Selecting from films with (100) faces by work function

This search aims to identify, among 12 films with (100) faces, one whose work function equals 4.47 eV within 0.04 eV. The work function of each candidate is computed individually with PBE in GPAW 26.7.0.

The table below lists the mean nearest-neighbour distance of each candidate, as obtained in earlier calculations.

| candidate | crystal structure | film | mean nearest-neighbour distance (Å) |
|---|---|---|---|
| TaReSi4(100) | C2/m | 7.9 Å | 2.539 |
| YPt2Si2(100) | P4/nmm | 8.4 Å | 2.535 |
| TiTaSiGe(100) | Pmn2_1 | 5.2 Å | 2.529 |
| TaNbSe8(100) | P422 | 6.0 Å | 2.486 |
| Pt2SiGe(100) | Pmma | 7.5 Å | 2.479 |
| NiGe(100) | Pnma | 10.8 Å | 2.373 |
| LaPt2Si2(100) | P4/nmm | 4.3 Å | 2.545 |
| VReSi4(100) | C2/m | 3.9 Å | 2.516 |
| KMnP(100) | P4/nmm | 9.5 Å | 2.589 |
| TiAl4(100) | C2/m | 3.6 Å | 2.783 |
| TiTaSi2(100) | – | 7 Å, Ta at the surface | 2.644 |
| Si2GeSnC2(100) | I-4m2 | 5.3 Å | 2.033 |

For films with (100) faces, the work function is mostly smaller where the mean nearest-neighbour distance is larger, according to earlier results. This relation informs the selection. For Pt2SiGe(100), the first candidate, the result is 4.91 eV. The result lies above the target. Moving to a larger mean nearest-neighbour distance, the next candidate is KMnP(100) (2.589 Å), which gives 2.86 eV. The straight line defined by the two most recent results reaches the target at a mean nearest-neighbour distance near 2.503 Å. Accordingly, VReSi4(100) is calculated next, its mean nearest-neighbour distance of 2.516 Å being the closest among those left. The result is 4.50 eV. The crystal thus meets the target of 4.47 eV, and the search concludes.